Setting the band gap of MgF2 (rutile) by varying the biaxial strain in the (110) plane

Calculations with r2SCAN+D3(BJ)-ATM in the unnamed code are used to find a biaxial strain in the (110) plane for MgF2 (rutile). At that setting, the band gap should equal 7.83 eV within 0.02 eV. The geometries were not relaxed with the same method. They had been relaxed with r2SCAN in advance. The choice of setting is limited. A run can be made at 0, +1, +2 and +3 % only.

The search starts at +1 %, which gives 7.95 eV. The result lies too high. A single run cannot tell us the direction. A second run at 0 % gives 8.07 eV. Drawing a straight line through the last two points, we expect the target near +2.0 %. The run at +2 %, the nearest setting, gives 7.82 eV. This is within the tolerance. No further run is needed.